# Which of the crystals that contain mercury has the required longitudinal speed of sound

Our task is to find, among 13 crystals that contain mercury, a crystal whose longitudinal speed of sound equals 3.165 km/s within 0.050 km/s. Calculations with PET-OMAD-S in UPET 0.3.1 are carried out for one candidate at a time. For each candidate, the mean nearest-neighbour distance has already been calculated. The table gives these values.

| candidate | structure | mean nearest-neighbour distance (Å) |
|---|---|---|
| ZnHgSnSeS3 | P1 | 2.39 |
| HgSn2Pb3Te6 | C2/m | 3.12 |
| HgTe | NiAs type | 3.03 |
| HgSnTeS | Pmm2 | 2.71 |
| ZnHgSnSe3S | P1 | 2.43 |
| Mg2HgC3N6 | C2/m | 1.49 |
| Mg3CdHgSe4S | Pm | 2.55 |
| HgSnTeSe | R3m | 2.94 |
| LiHg | CsCl type | 2.82 |
| Hg4TeSe2S | P3m1 | 2.63 |
| CdHg2S3 | I-4m2 | 2.53 |
| CdHg2Se2S | Cmc2_1 | 2.57 |
| Cd3Hg3SeS5 | P3m1 | 2.54 |

Since earlier results for crystals that contain mercury show that a larger mean nearest-neighbour distance mostly accompanies a lower longitudinal speed of sound, we let the mean nearest-neighbour distance guide the choice.

1. The first calculation, for HgTe, yields a longitudinal speed of sound of 2.442 km/s.
2. Too low a value calls for a smaller mean nearest-neighbour distance. The next candidate is Hg4TeSe2S, at 2.63 Å, and it yields 2.849 km/s.
3. The last two results suggest, on a straight line, a mean nearest-neighbour distance of about 2.32 Å. We therefore calculate ZnHgSnSeS3, whose mean nearest-neighbour distance of 2.39 Å is the closest remaining, and obtain 3.153 km/s.

This meets the requirement, and the search is complete after three runs.